We search 14 crystals that contain gallium for an effective hole mass of 1.597 mₑ, within 0.020 mₑ, calculating one candidate at a time with WC in GPAW. The crystal structures had been relaxed beforehand with a different method, r2SCAN. Each candidate has already had its band gap calculated, and these earlier results are summarised below.

```
candidate     structure  band gap (eV)
Al6GaP7              Cm          1.465
AlGaAg2Se4          I-4          0.668
Al3GaSb3As           Pm          0.463
Ga5AsP4              Cm          1.382
Ga3In3AsP5         P3m1          0.522
Ga4Te2Se3S           Cm          1.657
GaIn5P6            P3m1          0.387
AlGaAg2S4           I-4          1.398
AlGaAg2Te4          I-4          0.611
GaB2Sb2As          Imm2          0.408
Al3Ga3Sb2As4         Cm          0.581
Ga3As2P            Imm2          0.829
Al2GaSb2As         Imm2          0.492
Sc3Al3GaBN8          Pm          2.317
```

To decide which candidate to try, we rely on earlier results for crystals that contain gallium, in which those with a larger band gap mostly also have a larger effective hole mass. The search starts with AlGaAg2S4, for which the result is 0.575 mₑ. As this falls short, the next choice is Sc3Al3GaBN8, whose band gap of 2.317 eV is larger, and its result is 1.602 mₑ. The search is thus finished after two runs, since this crystal is the one we set out to find.